**Selection of crystals of space group P3m1 by effective electron mass**

LDA calculations in GPAW are used to find, among 12 crystals of space group P3m1, one with an effective electron mass of 0.166 mₑ. A result within 0.020 mₑ counts as a match. Candidates are calculated one by one.

The table lists the minimum direct gap of each candidate, taken from earlier calculations.

```
candidate	minimum direct gap (eV)
ScAlSe3	1.3
ZrHfSn2S8	1.4
LiInS2	0.6
ScCuS2	1.4
MgCdHgS3	0.7
Al3InB2N6	1.1
TiSi3C4	1.1
Si7SnC8	2.3
InAlN2	1.1
WMoTeS3	1.3
GaBN2	3.2
Hf3SnO8	3.9
```

For crystals of space group P3m1, the minimum direct gap and the effective electron mass mostly rise together. Earlier results show this. The choice of the next candidate follows it.

The search starts with TiSi3C4. The result is 0.422 mₑ.

The result is above the target. The next candidate should have a smaller minimum direct gap. LiInS2, at 0.6 eV, gives 0.162 mₑ.

This crystal is the match. The search took two runs.